Which of 8 crystals of space group Cm has a volume per atom of 22.684 Å³, within 0.500 Å³? The volume per atom is calculated with HSE06 in the unnamed code for one candidate at a time.

The following table gives the known mean atomic mass of every candidate.

```
candidate   mean atomic mass (u)
CaMg3Se4                      54
AlGaW2S8                      60
Y5ScAs3Te3                    91
Ga3BSb3N                      75
Ga3BAs3N                      57
B2AsP                         32
Ga3BP3N                       41
ZrSn3O8                       48
```

Among crystals of space group Cm, a higher mean atomic mass has mostly gone together with a larger volume per atom in earlier results, and the choice of candidates follows this trend.

For ZrSn3O8, the first candidate, the calculated volume per atom is 14.162 Å³. This is too low, so a crystal with a higher mean atomic mass comes next: Ga3BSb3N, with a mean atomic mass of 75 u. It gives 21.737 Å³. Since the value is too low, Y5ScAs3Te3 is chosen next for its higher mean atomic mass of 91 u. It yields 26.060 Å³. After three runs, the search closes without a crystal of the required kind. The rule applied throughout, together with the values obtained, points to a mean atomic mass between 75 u and 91 u, yet no remaining candidate lies in that range. Of the computed crystals, Ga3BSb3N comes nearest, with 21.737 Å³.